Task: among 12 crystals with the fcc structure, find one with a longitudinal speed of sound of 6.4 km/s, within 0.2 km/s. I compute one candidate at a time, using r2SCAN in VASP 6.6.1. Known mean nearest-neighbour distances of the candidates, from earlier calculations:

```
candidate  mean nearest-neighbour distance (Å)
Ag                                      2.9031
Co                                      2.4849
Cu                                      2.5307
Mn                                      2.4503
Pb                                      3.5332
Ti                                      2.9095
Au                                      2.9173
Rh                                      2.6897
Pd                                      2.7672
Tc                                      2.7206
Ru                                      2.6796
Sc                                      3.2888
```

I rely on a trend seen in earlier results for crystals with the fcc structure: a larger mean nearest-neighbour distance usually means a lower longitudinal speed of sound.

1. The first calculation, for Cu, gives 5.1 km/s.
2. That is below the target. Next is Mn, with a smaller mean nearest-neighbour distance of 2.4503 Å. Result: 7.5 km/s.
3. A straight line through the last two results puts the target at a mean nearest-neighbour distance of about 2.4871 Å. Of those left, Co comes nearest, at 2.4849 Å. It gives 6.3 km/s.

This crystal fits, which ends the search.